What share of Ge replaced by Sn brings Ge (diamond) to the wanted lattice parameter a

Problem: find the share of Ge replaced by Sn for which the lattice parameter a of Ge (diamond) is 4.17 Å, within 0.03 Å. Method: calculations with rVV10, carried out in the unnamed code. Calculations can only be carried out at the following settings: 0, 25, 50, 75 and 100 %.

At 0 %, the first calculation gives 4.10 Å. Next comes 25 %, which gives 4.26 Å. It is chosen because the first run, made at the extreme setting, gave a value that was too low, so only settings on the opposite side are left to try. Since 0 % and 25 % are neighbouring settings whose results enclose the target of 4.17 Å, and neither result falls within the tolerance, no available setting meets the target. We report 0 %, which comes closest with 4.10 Å. A straight line between the two results puts the target at about 11 %.